Using GPAW 26.7.0 with PBE, we determined which pressure brings the maximum zone-centre phonon frequency without LO shift of ZrO2 (fluorite) to 574.98 cm⁻¹, allowing a deviation of 1.00 cm⁻¹. Runs are available at 0, 2, 4 and 6 GPa and at no other settings.

Starting at 0 GPa, we obtain 554.81 cm⁻¹. Since the first run was made at an extreme setting and the value obtained was too low, the remaining settings all lie on one side. Of these, 2 GPa is the next, and it gives 562.01 cm⁻¹.

The last two values, joined by a straight line, point to about 5.6 GPa. Since 6 GPa is the closest available setting, it was used next and gives 574.91 cm⁻¹. With the target of 574.98 cm⁻¹ now matched within the tolerance, the search ends after three runs.